Using UPET and PET-OMAD-S, we sought the strain along [0001] under uniaxial stress at which the mean nearest-neighbour distance of AlGaO3 (R-3) comes to 1.8841 Å, with a tolerance of 0.0004 Å. No setting other than -1.2, 0, +1.2 and +2.4 % can be run.

The first run, at +2.4 %, gives 1.8898 Å.

+1.2 % is run next, because the value is too high and stretching a crystal usually moves its atoms apart. It gives 1.8870 Å.

A straight line through the last two runs reaches the target near 0.0 %. The nearest available setting, 0 %, gives 1.8843 Å.

The target, 1.8841 Å, is met within tolerance, and the search ends.